I wanted to find the pressure at which Sr2Tl2PN (Pmmm) has a lattice parameter c of 7.32 Å, give or take 0.01 Å, and used PBEsol in VASP to get there. Runs are only possible at 0, 0.5, 1 and 2 GPa, so I'll stick to those.

First I tried 0.5 GPa. That gives 7.27 Å. So far the value is too low. We know that pressure usually shortens the lattice parameters, so the next setting I tried was 0 GPa. It gave 7.32 Å. That meets the target within the tolerance, after two runs.